### Searching among crystals that contain indium for a given band gap

The search concerns 12 crystals that contain indium. The aim is to find one with a band gap of 1.093 eV ± 0.100 eV, calculating the candidates one at a time with HSE06 in VASP 6.6.1. The structures used here are those obtained by relaxation with PBE. Known values of mean atomic mass for the candidates are listed below.

```
candidate,mean atomic mass (u)
Sc2AlIn2BN6 (Cm),37
InP (NiAs type),73
Cs2InAgI6 (Fm-3m),125
Y3Sc2InN6 (P3m1),46
Sc2GaInN4 (P-42m),41
Ga2In3Sb3As2 (R3m),100
GaIn3Sb3P (Pmm2),101
AlIn3N4 (P3m1),53
AlGa2In3As3P3 (P31m),69
In4Sb3As (P-4m2),112
GaInSbP (R3m),84
ScInO3 (R32),42
```

Previous results for crystals that contain indium relate the two properties. Those with a higher mean atomic mass mostly have a smaller band gap, and this directs the choice.

1. The search starts with Y3Sc2InN6, which gives 1.460 eV.
2. The value lies above the target. Next comes AlIn3N4, which has a higher mean atomic mass, namely 53 u, and gives 1.163 eV.

This is the crystal sought. The search ends after two runs.